Search among crystals that contain silicon by density

Calculations with PET-OMat-S in UPET, done for one candidate at a time, are used to find which of 10 crystals that contain silicon has a density of 5.1 g/cm³, within 0.3 g/cm³. Known values of mean atomic mass for all candidates:

| candidate | structure | mean atomic mass (u) |
|---|---|---|
| Si2Ge | P3m1 | 42.9 |
| TiMoSi2 | R-3m | 50.0 |
| ZrTiNb2Si4 | Pmm2 | 54.7 |
| Ir3Ru2Si10 | I4/mmm | 70.6 |
| HfCoIrSi2 | Cmme | 97.2 |
| Ti2PtSi2 | P4/mbm | 69.4 |
| Cs4Si3S3 | Fmm2 | 71.2 |
| VSiC2 | P-4m2 | 25.8 |
| Ta2ZnSi | Pmmm | 113.8 |
| CeSi | Pnma | 84.1 |

Earlier results for crystals that contain silicon show that those with a higher mean atomic mass mostly also have a higher density. This guides the choice of candidates.

1. Starting with Ir3Ru2Si10, the calculation gives 7.5 g/cm³.
2. The next candidate, ZrTiNb2Si4, has a lower mean atomic mass (54.7 u), as the last result was too high. It gives 5.6 g/cm³.
3. The last two results, joined by a straight line, point to a mean atomic mass of about 50.5 u. Taking TiMoSi2 (50.0 u), the closest remaining, gives 5.2 g/cm³.

That is close enough to 5.1 g/cm³, so the search stops after three runs.